To find the share of P replaced by As at which the band gap of Ga3P2N (Cmc2_1) comes to 0.72 eV (within 0.04 eV), I ran LDA calculations in SIESTA. Keep in mind that calculations could only be done for 0, 25, 50, 75 and 100 %.

I began at 75 % and got 0.99 eV. To see which way to go from a value that is too high, a second run at 100 % is needed. It gives 0.74 eV. Close enough: the result is within tolerance, and two runs were needed in total.